At which pressure does the lattice parameter a of Zr2Ni (I4/mcm) reach 6.391 Å, within 0.005 Å? Calculations with EAM in LAMMPS answer this. Runs can only be done at 0, 2, 4 and 6 GPa. Nothing in between is available.

We start at 0 GPa and obtain 6.421 Å. So far the result is too high. It is known that pressure usually shortens the lattice parameters. This points to 2 GPa as the next setting, and it gives 6.388 Å. This lies within the tolerance, and the search ends. For exactly 6.391 Å, interpolation between the runs suggests about 1.82 GPa.